Goal: the share of Sn replaced by Ge that brings the bulk modulus of SiSn (rock salt) to 76.9 GPa, within 0.8 GPa. Each run is a calculation with PBE in the unnamed code. For reference, the settings that can be run are 0, 25, 50, 75 and 100 %. Values in between cannot be computed directly.

The run at 100 % comes out at 82.7 GPa.

The starting point was the extreme setting, and the value it produced was too high. Because no setting lies further out, the remaining candidates are all on one side. Running 75 % gives 77.0 GPa.

With this result inside the tolerance, the search is complete after two runs.